## Matching a target density within a set of crystals of space group P3m1

13 crystals of space group P3m1 are candidates. Goal: density 5.96 g/cm³ within 0.20 g/cm³. The density of each is computed in turn with PBE+D3(BJ) in GPAW. Candidates and their known mean atomic mass:

| candidate | mean atomic mass (u) |
|---|---|
| ScCuBi2Se5 | 102.37 |
| ScInSe3 | 79.34 |
| Cd2AsBr | 94.91 |
| TaMoTeSe3 | 106.90 |
| GaHgSeS | 95.34 |
| MgSiN2 | 20.10 |
| Ti2VMoS8 | 41.59 |
| W2TeS3 | 98.58 |
| Nb2W2Se5S3 | 87.04 |
| Re2Te3Se | 139.03 |
| Al3AsP2 | 36.30 |
| ReMoSeS3 | 76.22 |
| Zr2TeSe2S | 83.34 |

For crystals of space group P3m1, earlier results indicate that mean atomic masses and densities mostly rise together. Candidates are chosen accordingly. First candidate: ScInSe3. Its density is 5.05 g/cm³. That is too low. Next comes a crystal with a higher mean atomic mass: Cd2AsBr, at 94.91 u. It gives 5.10 g/cm³. The value is too low. TaMoTeSe3, with a higher mean atomic mass of 106.90 u, comes next and gives 8.24 g/cm³. By a linear estimate from the last two results, the target lies at about 98.19 u in mean atomic mass. Next is W2TeS3 (98.58 u): 8.68 g/cm³. Against the rule of thumb, W2TeS3 lies further from the target. So mean atomic mass does not decide alone. The search goes on. A candidate with a lower mean atomic mass should bring the value down. The next one is GaHgSeS, whose mean atomic mass is 95.34 u, and it gives 5.95 g/cm³. This is the crystal that was sought. The search ends.